We seek the thickness of a film with (101) faces at which ZnGa2S4 (I-42m) has a minimum direct gap of 2.078 eV, to within 0.010 eV. The answer comes from PBEsol calculations run in GPAW. Calculations are available only at 4.6, 9.3, 13.9 and 18.6 Å.

The search begins at 18.6 Å, which yields 1.884 eV. The opening run, at an outermost setting, returned a value below the target. All remaining candidates lie on one side of it. The search continues with 13.9 Å, which gives 1.962 eV. The right direction is now known, but more is needed. The next run at 4.6 Å gives 2.118 eV. The results at 4.6 Å and 13.9 Å bracket the target. A run at 9.3 Å, which lies between them, gives 2.079 eV. This lies within the tolerance of the target, and the search ends.

The following table summarizes every run in chronological order.

| thickness (Å) | minimum direct gap (eV) |
|---|---|
| 18.6 | 1.884 |
| 13.9 | 1.962 |
| 4.6 | 2.118 |
| 9.3 | 2.079 |